Finding the biaxial strain in the (001) plane that gives LaAlO3 (Imma) the right band gap

At what biaxial strain in the (001) plane does LaAlO3 (Imma) arrive at a band gap of 3.665 eV, give or take 0.010 eV? The search below answers this with PBE+D3 calculations in VASP. These calculations started from structures already relaxed with PBEsol. Because runs can only be performed at -3, -2, -1 and 0 %, the question comes down to choosing among these settings.

To begin with, a run at 0 % gives 3.827 eV.

The search began at the edge of the range, where the result turned out too high. That narrowed the options to settings on one side only, and the following run, with −2 %, gives 3.668 eV. This result is close enough to the target of 3.665 eV, and the search stops.